Screening crystals of three elements for a chosen density of states near the Fermi level

This part of the report searches 10 crystals of three elements for one with a density of states near the Fermi level of 0.118 states/eV per atom, within 0.020 states/eV per atom, and the density of states near the Fermi level of each candidate is calculated in turn with rSCAN in VASP. For the structures, I used geometries that had been relaxed earlier with r2SCAN+rVV10.

The mean atomic mass of every candidate is already known and is listed in the table below.

| candidate | structure | mean atomic mass (u) |
|---|---|---|
| PdMoTe4 | P2/m | 119 |
| SiGeC | P-3m1 | 38 |
| PtMoTe4 | P2/m | 134 |
| HgGeSe | P3m1 | 117 |
| GeSnC | P-3m1 | 68 |
| MoSnTe4 | P2/m | 121 |
| InBN2 | P-6m2 | 38 |
| CdGeSe | P3m1 | 88 |
| PtWSe4 | P2/m | 116 |
| CdSnTe2 | P-6m2 | 122 |

Earlier results for crystals of three elements show that those with a higher mean atomic mass mostly also have a higher density of states near the Fermi level, and this trend was used to guide the choice of candidates.

The search begins with CdSnTe2, for which the calculation gives 0.239 states/eV per atom. The result is too high, which points to a lower mean atomic mass. The next candidate is therefore PtWSe4, with a mean atomic mass of 116 u, and it gives 0.482 states/eV per atom. Against the rule of thumb, PtWSe4 moved the result further from the target, which shows that the mean atomic mass alone does not decide the outcome, and the search goes on. Because the last result is too high, GeSnC was taken next, as its mean atomic mass of 68 u is lower, and the calculation gives 0.109 states/eV per atom. This is close enough to the target of 0.118 states/eV per atom, so this crystal is the one that was sought, found after three runs.